## Setting the lattice parameter b of Nb3WO8 (Cmmm) by pressure

At which pressure does the lattice parameter b of Nb3WO8 (Cmmm) reach 6.9383 Å, within 0.0040 Å? Calculations with r2SCAN in VASP 6.6.1 are used to find out. For this, the options are 0, 3, 6, 9 and 12 GPa, with nothing outside that list.

The search opens with a run at 0 GPa. The result is 7.0255 Å.

The value so far is too high. Since pressure usually shortens the lattice parameters, the next run uses 3 GPa, which gives 7.0014 Å.

A linear estimate from the last two runs points to about 10.9 GPa. The closest setting we can use is 12 GPa, and it gives 6.9386 Å.

Close enough to 6.9383 Å, so no further runs are needed.